## Finding a crystal with a set band gap among crystals that contain gallium

The target is a band gap of 1.11 eV, within 0.10 eV. The candidates are 11 crystals that contain gallium. Each run uses PW91 in ABINIT 10.8.3 on one candidate. These calculations start from structures relaxed with PBE. Each candidate appears below with its known mean atomic mass.

```
candidate,structure,mean atomic mass (u)
GaInAs2,P-4m2,83.60
GaAl3N4,P-43m,25.84
Al3GaO6,R-3,24.67
GaSbAs2,P-4m2,85.33
GaAlN2,P-4m2,31.18
Ga3AlN4,Pm,36.52
AlGaIn2P4,P-42m,56.28
AlGa2InO6,Cm,37.72
GaAlN2,P3m1,31.18
Al3GaSbAs2P,Amm2,56.66
Sc2AlGaIn2N6,Pm,41.69
```

The choice of candidates is guided by earlier results. For crystals that contain gallium, those with a higher mean atomic mass mostly have a smaller band gap.

1. The first candidate is GaInAs2. Its band gap comes out as 0.00 eV.
2. This result is too low. A crystal with a lower mean atomic mass is therefore next. This is Al3GaSbAs2P, with a mean atomic mass of 56.66 u. It gives 0.64 eV.
3. A linear estimate from the last two results gives a mean atomic mass of about 36.88 u. The closest remaining candidate is Ga3AlN4, with 36.52 u. Its result is 2.24 eV.
4. By a straight line through the last two points, the target lies near a mean atomic mass of 50.74 u. Of the candidates left, AlGaIn2P4 is closest, with 56.28 u. It yields 1.12 eV.

This is within the tolerance. This crystal is the one sought.